This page records a search for the biaxial strain in the (0001) plane at which the density of MgSnN2 (P3m1) comes to 5.12 g/cm³, with a tolerance of 0.01 g/cm³. All runs use WC in SIESTA. Only the settings -3, -2, -1 and 0 % are available for runs.

We start at -1 %, which gives 4.98 g/cm³. As stretching a crystal usually lowers its density, and the result so far is too low, -2 % is tried next. It yields 5.05 g/cm³. On a straight line through the two most recent points, the target would be met at about -3.0 %. The closest available setting, -3 %, gives 5.12 g/cm³. That is within the tolerance, and the search is complete.